Which of 13 films with (100) faces has an ionisation energy of 7.918 eV, within 0.200 eV? We calculate the ionisation energy with PBE0@PBE in GPAW 26.7.0, one candidate at a time. The crystal structures were relaxed beforehand with PBE, a different method from the one used for these calculations.

The table below collects the band gap of the candidates, taken from earlier calculations.

\begin{tabular}{lrrr}
\hline
candidate & crystal structure & film & band gap (eV) \\
\hline
Ba4In2Te2S5(100) & P4/mbm & 8.5 Å & 3.7 \\
SiO2(100) & P4\_2/mnm & 4.2 Å & 7.3 \\
GeSnO4(100) & Cmmm & 13.1 Å & 2.9 \\
NaBiSeS(100) & Pmn2\_1 & 6.3 Å & 2.5 \\
Al6Ga4As5P5(100) & – & 8 Å, P at the surface & 2.6 \\
ZrO2(100) & P4\_2/nmc & 9.1 Å & 5.5 \\
Ga2O3(100) & C2/m & 6.1 Å & 4.5 \\
Cs2Se3(100) & Cmc2\_1 & 12.2 Å & 2.5 \\
AlGa3BP5(100) & – & 9 Å, B at the surface & 2.2 \\
YClO(100) & P4/nmm & 3.9 Å & 7.3 \\
BaBrCl(100) & P4/nmm & 9.9 Å & 6.6 \\
CdSn2O3(100) & C2/m & 13.7 Å & 2.7 \\
Ge4Se5S3(100) & C2 & 5.1 Å & 3.0 \\
\hline
\end{tabular}

For films with (100) faces, a larger band gap has mostly gone together with a higher ionisation energy in earlier results, and this helps us decide which candidate to try.

First, we calculate ZrO2(100). The result is 6.631 eV. That is too low. Moving to a larger band gap, we take BaBrCl(100), whose band gap is 6.6 eV. Its result is 8.023 eV. With a result this close to 7.918 eV, this crystal is the answer, found after two runs.